Our target is a mean nearest-neighbour distance of 2.0626 Å for BaTiO3 (R3m), with a tolerance of 0.0008 Å. The setting we vary is the biaxial strain in the (0001) plane, and each run uses WC in GPAW 26.7.0. The available settings are 0, +1.5, +3 and +4.5 %. Calculations at any other setting cannot be requested.

At 0 %, the first calculation gives 2.0676 Å. With the first result too high and the first setting already at the edge of the range, there is only one direction left to search. Running +3 % next gives 2.0567 Å.

From a straight line through the last two points, the target should lie near +1.4 %. The nearest setting we can use is +1.5 %, and it gives 2.0621 Å. Since this is close enough to 2.0626 Å, within the tolerance, no further runs are needed. The search took three runs in total.